Target: a mean nearest-neighbour distance of 3.0965 Å within 0.0010 Å for LaBr3 (P6_3/m). Variable: pressure. Calculations: r2SCAN, VASP. The admissible settings are 0, 1, 2 and 3 GPa, and no others.

Run 1 (0 GPa): 3.1012 Å.

The value is too high. Given that pressure usually brings the atoms closer together, the appropriate next setting is 1 GPa. The run with 1 GPa gives 3.0939 Å.

Between 0 GPa and 1 GPa there is no further setting, and the target of 3.0965 Å lies between their results. Neither result is within the tolerance. The best available is 1 GPa, which gives 3.0939 Å. Interpolating linearly gives an estimate of about 0.6 GPa for the target.